## A target formation energy among crystals of 5 elements

Which of 15 crystals of 5 elements has a formation energy of -0.3038 eV/atom, within 0.0700 eV/atom? We calculate the formation energy candidate by candidate with r2SCAN in the unnamed plane-wave code. The table below lists the volume per atom of each candidate from earlier calculations.

| candidate | volume per atom (Å³) |
|---|---|
| NaLi2Lu3Rh3Sb3 (Imm2) | 17.922 |
| Al3In3Sb2AsP3 (Amm2) | 26.011 |
| Zn3Al3SbAs2Se3 (Cm) | 23.868 |
| Sr2CaMgCu4P4 (C2/m) | 18.698 |
| Zn2AlAgS3O (Cm) | 18.019 |
| NaLi3H8Cl4O4 (C2/m) | 11.842 |
| CoNiIrRuSi8 (Pmm2) | 13.848 |
| Mg2SiGeSn2O10 (Cm) | 11.452 |
| Al2Ga3In2BP8 (Pm) | 20.396 |
| BeCu2GeTe3Se (P1) | 24.213 |
| MgCu2SiSe3S (Cm) | 21.031 |
| MgZnSiGeO6 (R3) | 9.303 |
| CaLaAgTeO6 (F-43m) | 14.006 |
| Li2ZnSiSe2S2 (C2) | 20.659 |
| Li2ZnGeTe2Se2 (P1) | 26.523 |

Among crystals of 5 elements, a larger volume per atom mostly goes with a higher formation energy, according to earlier results. We use this to pick the next candidate.

We begin with MgCu2SiSe3S and find -0.6929 eV/atom.

This is too low, so we take a crystal with a larger volume per atom next: BeCu2GeTe3Se, whose volume per atom is 24.213 Å³. It gives -0.2562 eV/atom.

This crystal matches the target of -0.3038 eV/atom, and the search stops after two runs.